The aim is to find the strain along [11-20] under uniaxial stress at which the uniaxial stress of Hg2TeSe (P3m1) reaches −0.38 GPa, within 0.08 GPa. Calculations with PBEsol in Quantum ESPRESSO 7.5 are used. Only the settings -2.4, -1.2, +1.2 and +2.4 % are accessible to the calculations.

The first run, at +1.2 %, gives 0.38 GPa. As the value is too high and more stretching needs more tensile stress, the next run uses −2.4 %. The result is −0.87 GPa. The last two runs, joined by a straight line, point to about −1.0 %. The nearest setting, −1.2 %, gives −0.42 GPa. This satisfies the target within tolerance, and the search ends.